### Which biaxial strain in the (001) plane gives ZnCdTe2 (Cm) the wanted in-plane stress

This entry records a search over biaxial strain in the (001) plane for ZnCdTe2 (Cm). The target is an in-plane stress of −1.491 GPa, within 0.200 GPa, and each run is an r2SCAN calculation in VASP. The available runs cover -3, -1.5, +1.5 and +3 % and nothing in between.

The run at −3 % comes out at −2.140 GPa.

At this point the value was too low, and it is known that more stretching needs more tensile stress. Following that, I tried −1.5 %, which gave −1.018 GPa. I found no setting that works. −3 % and −1.5 % are neighbouring settings, and the target of −1.491 GPa lies between their results, but neither result is within the tolerance. The closer one is −1.5 %, at −1.018 GPa. A straight line between the two results reaches the target at about −2.1 %.